Which of 10 crystals of two elements has an exciton binding energy of 0.6 eV, within 0.1 eV? The exciton binding energy is calculated with HSE06+BSE in VASP, one candidate at a time. The geometries are those obtained by relaxing each crystal with r2SCAN+rVV10. Previous calculations supply the energy of the first bright exciton for all candidates. They are collected in the following table.

```
candidate	first bright exciton (eV)
Se2C (rutile)	2.63
BN (Fmm2)	5.07
MoO3 (Pnma)	2.98
CS2 (Pa-3)	3.50
Ge2O3 (R-3)	3.93
CS2 (rutile)	3.10
BS (R-3m)	3.80
BN (zinc blende)	9.98
BN (R3m)	5.18
BN (wurtzite)	9.39
```

Among crystals of two elements, a higher energy of the first bright exciton mostly goes with a smaller exciton binding energy, as earlier results show. The search uses this to pick candidates. The first candidate is BN (R3m), with an exciton binding energy of 0.8 eV. The result is too high. With a higher energy of the first bright exciton of 9.39 eV, BN (wurtzite) is next and gives 0.6 eV. BN (wurtzite) meets the target with 0.6 eV.